Finding the biaxial strain in the (0001) plane that sets the mean nearest-neighbour distance of Si5GeC6 (P3m1)

Target: a mean nearest-neighbour distance of 1.885 Å for Si5GeC6 (P3m1), within 0.003 Å. Setting: biaxial strain in the (0001) plane. Method: PBE in the unnamed plane-wave code. Calculations are available only at -4.5, -3, -1.5 and 0 %.

A first run at 0 % yields 1.903 Å. The value so far is too high. Since stretching a crystal usually moves its atoms apart, the next run uses −1.5 %. It gives 1.887 Å. This value is close enough to 1.885 Å. The search is complete after two runs.